I sought, among 12 films with (11-20) faces that contain antimony, a crystal with an electron affinity of 4.360 eV within 0.020 eV. The electron affinity was computed with PBE in VASP, one candidate at a time. Earlier calculations provide the band gap of every candidate, and I collect them here.

```
candidate          crystal structure                    film  band gap (eV)
BiSb(11-20)                      R3m                   9.0 Å          0.157
Ga3SbAsP(11-20)                 P3m1                   4.1 Å          1.429
In4SbAsP2(11-20)                   –  9 Å, As at the surface          0.827
In4SbAs3(11-20)                 P3m1                   8.9 Å          0.904
B2SbP(11-20)                    P3m1                   6.9 Å          0.506
Al2InSb3(11-20)                 P3m1                   9.0 Å          0.836
Ga5SbAs4(11-20)                  R3m                   6.2 Å          0.311
GaSb(11-20)                 wurtzite                   6.6 Å          0.561
SrCaCu2Sb2(11-20)              P-3m1                   4.5 Å          0.987
GaIn4Sb5(11-20)                  R3m                   4.6 Å          1.026
Bi2SbAs(11-20)                     –  9 Å, As at the surface          0.242
AlGaSbAs(11-20)                 P3m1                   8.5 Å          1.130
```

To choose among the candidates, I rely on a trend seen in earlier results for films with (11-20) faces that contain antimony: where the band gap is larger, the electron affinity is mostly smaller.

For In4SbAs3(11-20), the first candidate, I obtain 4.057 eV. As the value is too low, I went on to GaSb(11-20), whose band gap of 0.561 eV is smaller. The calculation gives 4.364 eV. This crystal is the one sought, and two runs were enough to find it.